The target is an effective hole mass of 0.625 mₑ within 0.040 mₑ. Candidates are 10 crystals that contain hafnium, calculated successively with r2SCAN in GPAW. Each candidate's band gap, taken from earlier calculations, is listed in the table.

```
candidate           band gap (eV)
Hf3N4 (Fd-3m)                 1.3
Ca2ZrHfO6 (R3m)               4.5
Hf2NiPtGe2 (P-4m2)            0.4
Ba2ZrHfO6 (Fm-3m)             3.9
NaLaZrHfO6 (I-4)              4.4
HfPbO3 (I4/m)                 2.8
Zr3HfS8 (P-4m2)               1.2
Hf2Ti2SeS7 (Cm)               0.3
HfAg2PbO4 (P-6m2)             0.5
Hf2SiGeO8 (Cmm2)              3.4
```

Earlier results for crystals that contain hafnium show that a larger band gap mostly goes with a larger effective hole mass, which guides the choice.

1. First, Zr3HfS8 is calculated: 0.431 mₑ.
2. The value is too low. Hf3N4, with a larger band gap (1.3 eV), gives 0.645 mₑ.

This crystal meets the target of 0.625 mₑ, ending the search after two runs.